This run series determines the biaxial strain in the (001) plane at which the maximum zone-centre phonon frequency without LO shift of GeSn (zinc blende) reaches 220.14 cm⁻¹, within 0.90 cm⁻¹. Each run is a PET-OMAD-S calculation in UPET 0.3.1. Only the settings -3, -1.5, 0, +1.5 and +3 % are available for runs.

The search starts at 0 %. The result is 227.30 cm⁻¹. The value is too high. One run is not enough to know which way to go. A second run at -1.5 % provides this. It gives 232.21 cm⁻¹. The linear estimate through the two latest points is +2.2 %. Rounded to an available setting, this is +1.5 %. The calculation there gives 222.68 cm⁻¹. A linear estimate from the last two runs puts the target near +2.3 %. The closest setting that can be used is +3 %. It gives 220.10 cm⁻¹. The result is close enough to the target. The search finishes after four runs.

The table that follows gives all runs in the sequence in which they were carried out.

| strain (%) | max. phonon at Γ, no LO shift (cm⁻¹) |
|---|---|
| 0 | 227.30 |
| -1.5 | 232.21 |
| 1.5 | 222.68 |
| 3 | 220.10 |